**Search for the strain along [100] under uniaxial stress that gives WP2 (Cmc2_1) the wanted density**

At which strain along [100] under uniaxial stress does the density of WP2 (Cmc2_1) reach 9.26 g/cm³, within 0.01 g/cm³? This was determined with PET-OMAD-S calculations in UPET. Runs are restricted to -2.4, -1.2, 0, +1.2 and +2.4 %.

The search begins at 0 %, where the result is 9.37 g/cm³.

Because stretching a crystal usually lowers its density, a result that is too high points to +2.4 % as the next setting. That run gives 9.26 g/cm³.

The result meets the target of 9.26 g/cm³ within the tolerance, which ends the search.